Goal: find the strain along [010] under uniaxial stress at which ZrHfTi2O8 (C222) has a volume per atom of 12.76 Å³, within 0.01 Å³. We use PBEsol calculations in VASP. Values are available at -2, -1, 0, +1 and +2 %. Other settings have no entries.

The first run, at 0 %, gives 12.67 Å³. Because stretching a crystal usually gives it more volume, a value that is too low calls for a move to +1 %. The run with +1 % gives 12.72 Å³. A linear estimate from the last two runs gives about +1.8 %. We run at the nearest setting, +2 %, and get 12.76 Å³. This matches the target of 12.76 Å³ within the tolerance. The search stops after three runs.